Biaxial strain in the (100) plane required for a given in-plane stress in Al3InP4 (Amm2)

The biaxial strain in the (100) plane giving an in-plane stress of −1.476 GPa ± 0.300 GPa for Al3InP4 (Amm2) is sought. Runs are made with GFN1-xTB in tblite. Only the settings -2, -1, +1 and +2 % are available for calculation.

A first run at −2 % gives −2.598 GPa.

The value so far is too low. Since more stretching needs more tensile stress, the next setting was taken on the side this indicates: −1 %, which gave −1.282 GPa.

This meets the target of −1.476 GPa within the tolerance. No further runs were made.